### Looking for the pressure that gives AlB3N4 (P-6m2) the wanted minimum direct gap

We want the minimum direct gap of AlB3N4 (P-6m2) at 1.87 eV, within 0.03 eV, and need the pressure that gets us there. Method: rev-vdW-DF2, program: VASP. The available settings are limited to 0, 2, 4 and 6 GPa, and the answer must be sought among these.

At 0 GPa the first run comes out at 2.39 eV. Since the first run already used an extreme setting and its value was too high, the search can only move one way. 4 GPa is next and gives 1.99 eV. A straight line through the last two runs hits the target at about 5.2 GPa. The nearest available setting is 6 GPa, which gives 1.86 eV. This falls within the tolerance of the target, and the search ends after three runs.